Looking for a density of 14.0 g/cm³ within 0.4 g/cm³ among 14 crystals that contain carbon, calculating one candidate at a time with r2SCAN-L in VASP.

The mean atomic mass of each candidate is already known:

| candidate | structure | mean atomic mass (u) |
|---|---|---|
| Ti3TaC4 | Pm-3m | 47 |
| CuCSN | R3m | 30 |
| CO2 | P4_12_12 | 15 |
| TaC | rock salt | 96 |
| TaV3C4 | Pm-3m | 48 |
| Ti3SnC | Pm-3m | 55 |
| HfTi2SiC4 | P3m1 | 44 |
| Zr3TaC4 | Pm-3m | 63 |
| HfTaC2 | R-3m | 96 |
| HfTaCN | R3m | 96 |
| Se2C | C222_1 | 57 |
| SiC | wurtzite | 20 |
| Si7C | C2/m | 26 |
| ZrTaC2 | R-3m | 74 |

In earlier results for crystals that contain carbon, those with a higher mean atomic mass mostly showed a higher density. So we lean on the mean atomic mass when choosing.

1. We started with SiC. Its density comes out at 3.2 g/cm³.
2. That falls short. Trying a higher mean atomic mass with TaC (96 u) gives 14.3 g/cm³.

That settles it: this is the crystal we were looking for.